This search covers 10 crystals of space group Pmm2. The aim is a density of states near the Fermi level of 0.83 states/eV per atom, with a tolerance of 0.01 states/eV per atom, and the density of states near the Fermi level is computed with MS2 in GPAW for one candidate at a time. We did not relax the structures with the same method. They had been relaxed with PBEsol before these calculations.

The mean atomic mass is already known for each candidate and is listed in the table below.

```
candidate    mean atomic mass (u)
NiCu2Ag3Sn2                    93
InCuTeO                        80
ZrTaGe2                       104
TaVGe2                         94
Cu3Ag3Sn2                      94
TiTaGe2                        94
TaNbP2                         84
Cu3Sn2Bi3                     132
SrHf7                         167
TaNbGe2                       105
```

Among crystals of space group Pmm2, a higher mean atomic mass has mostly gone together with a higher density of states near the Fermi level in earlier results. That trend helps decide which candidate to try next.

For the first candidate, Cu3Ag3Sn2, the result is 0.27 states/eV per atom. Since the value is too low, we picked SrHf7, which has a higher mean atomic mass of 167 u. The result is 0.83 states/eV per atom. This is within the tolerance, so this crystal is the one sought.